For MgZnO2 (P4/mmm), I look for the biaxial strain in the (100) plane at which the mean nearest-neighbour distance comes to 2.1135 Å, within 0.0020 Å, using PBE in VASP 6.6.1. I can run the calculations at -2.25, -1.5, -0.75 and 0 % and at no other settings.

I start at 0 % and get 2.1450 Å. At this point the result is too high, and stretching a crystal usually moves its atoms apart. That points to -0.75 %, and the run there gives 2.1289 Å.

A straight line through the last two results points to about -1.47 %. I run -1.5 %, the closest setting available, and it gives 2.1128 Å. It falls within the tolerance, which ends the search after three runs.

The table below lists all the runs I describe above, in the order I ran them.

```
strain (%)	mean nearest-neighbour distance (Å)
0	2.1450
-0.75	2.1289
-1.5	2.1128
```